Using LDA in CP2K, we work through 14 crystals that contain aluminium, one at a time, in search of a minimum optical phonon frequency of 65 cm⁻¹ within 5 cm⁻¹. Earlier calculations give the bulk modulus of each candidate, as the following table lists.

```
candidate    structure  bulk modulus (GPa)
AlGa3P4          P-4m2               89.78
Al2TeSe            R3m               28.76
Al2BAs2P         I-4m2               94.20
AlSbTe2Se          R3m               38.74
Al4AsP3          I-42m               84.96
AlGaBiAs    I2_12_12_1               57.88
Al2InAs2N        I-4m2               87.42
Al4PN3           P-43m              157.33
Al2GaSb3         I-4m2               56.38
Al2GaInO6           R3              218.74
Al2Cd2Se5        P-3m1               42.50
AlGaAg2Se4         I-4               66.95
Al4Bi2SbAs       P-42m               55.09
AlInSbN            R3m               75.74
```

Among crystals that contain aluminium, a higher bulk modulus mostly goes with a higher minimum optical phonon frequency, according to earlier results. The search uses this to pick the next candidate. We begin with Al2BAs2P, which gives 108 cm⁻¹. The result is too high. A lower bulk modulus points to AlGaBiAs, with 57.88 GPa, and the calculation gives 51 cm⁻¹. A straight line through the last two results puts the target at a bulk modulus of about 66.80 GPa. Of the remaining candidates, AlGaAg2Se4 comes closest, with 66.95 GPa, and gives 28 cm⁻¹. For AlGaAg2Se4, the result departs from the target despite the rule of thumb. The bulk modulus alone does not determine the outcome. Since the result is too low, the next candidate has a higher bulk modulus. We choose AlGa3P4 (89.78 GPa) and obtain 82 cm⁻¹. A straight line through the last two results crosses the target at a bulk modulus near 82.59 GPa. We therefore calculate Al4AsP3, whose bulk modulus of 84.96 GPa is closest, and get 125 cm⁻¹. The result for Al4AsP3 moves away from the target, against the rule of thumb, so the bulk modulus does not decide the matter on its own. Since the result is too high, the next candidate has a lower bulk modulus. We choose AlInSbN (75.74 GPa) and obtain 67 cm⁻¹. With this value within the tolerance, the search has found its crystal after six runs.